From a set of 12 crystals of space group R3m, a crystal with a maximum zone-centre phonon frequency without LO shift of 300 cm⁻¹, within 10 cm⁻¹, is to be found. For this, PET-MAD-S 1.6+D3(BJ) calculations in UPET are carried out on one candidate after another. The table below gives the known mean atomic mass of every candidate.

```
candidate    mean atomic mass (u)
AlGa4P5                        46
ZnAlGaO4                       32
Cd3Hg2Se2S3                    99
ScBiTe2Se                     118
Ga6InAs7                       76
KGaTeS                         67
ZnCdSe2                        84
NaGaTeS                        63
Zn2Cd3Te5                     111
GaSe                           74
AlGa3In3P7                     57
LiGaTeS                        59
```

Earlier results for crystals of space group R3m show that those with a higher mean atomic mass mostly have a lower maximum zone-centre phonon frequency without LO shift. This guides the choice of candidates.

For ZnCdSe2, the first candidate, the result is 232 cm⁻¹. To bring the result up, a candidate with a lower mean atomic mass is needed. The next calculation is for GaSe, with a mean atomic mass of 74 u, and gives 305 cm⁻¹. The result matches the target of 300 cm⁻¹ within the tolerance, so this crystal is the one sought, found after two runs.